## The share of In replaced by Al at which In4AsP3 (I2_12_12_1) reaches a chosen lattice parameter b

Using PET-MAD-S 1.6+D3(BJ) in UPET, we calculate the lattice parameter b of In4AsP3 (I2_12_12_1) at several values of the share of In replaced by Al until it reaches 5.864 Å, within 0.020 Å. Calculations are available only at 0, 12.5, 62.5, 87.5 and 100 %, so the answer has to be chosen from among these settings.

A first calculation at 62.5 % yields 5.652 Å. That lies below the target. To learn which way to move, we add a run at 100 %, which gives 5.498 Å. Drawing a straight line through the last two results, we expect the target near 11 %. We therefore run at 12.5 %, the closest available setting, and obtain 5.863 Å. This meets the target of 5.864 Å within the tolerance, which ends the search.